The task here is to find the strain along [010] under uniaxial stress at which the maximum zone-centre phonon frequency without LO shift of Ta2SiGe (Pmm2) comes to 362.4 cm⁻¹, within 0.6 cm⁻¹. We answer it by calculation with PBEsol in the unnamed code. We are restricted to the settings 0, +0.5, +1 and +1.5 %, since these are the only ones for which calculations can be run.

We begin at +1 % and obtain 366.3 cm⁻¹. The value is too high. Since one run alone does not show which way to go, we make a second at +0.5 %, which gives 370.2 cm⁻¹. Drawing a straight line through the last two results, we expect the target at about +1.50 %. The closest setting we can use is +1.5 %. It gives 362.2 cm⁻¹. This lies within the tolerance of the target, so the search ends after three runs.